## Identifying a crystal with a target formation energy among crystals of four elements

We sought, among 10 crystals of four elements, a crystal with a formation energy of −0.44 eV/atom to within 0.10 eV/atom. Candidates were calculated one after another with r2SCAN using VASP.

Values of the volume per atom from earlier calculations are collected for all candidates in the following table.

```
candidate,volume per atom (Å³)
BaSrTi2O6 (Cm),12.462
Li2ZnSnS4 (Pc),21.376
Al5Ga3Sb3As5 (Cm),25.183
Sc4InBAs6 (P3m1),24.675
SrCaZr2O6 (P4/mmm),14.114
Ga2In2SbP3 (Cm),25.075
Sr2TaRuO6 (P4/mmm),12.795
ScCr2CuS4 (P4/mmm),16.667
GaIn4BSb6 (Cm),31.000
KCa4AsO3 (P-6m2),23.981
```

The choice of candidates was guided by earlier results for crystals of four elements, in which a larger volume per atom mostly goes with a higher formation energy.

The calculation for ScCr2CuS4, taken first, gives −0.76 eV/atom.

The value lies below the target. The next candidate, Li2ZnSnS4, has a larger volume per atom of 21.376 Å³ and gives −1.07 eV/atom.

Contrary to the rule of thumb, the result for Li2ZnSnS4 moved away from the target, indicating that the volume per atom is not the only factor. With the value below the target, the search moved to Sc4InBAs6, a crystal with a larger volume per atom (24.675 Å³), which gives −0.62 eV/atom.

A straight line through the two most recent results meets the target at a volume per atom near 25.995 Å³. The nearest remaining candidate, Al5Ga3Sb3As5 with 25.183 Å³, gives −0.41 eV/atom.

As this value matches the target within the tolerance, the search ends with this crystal, after four runs in total.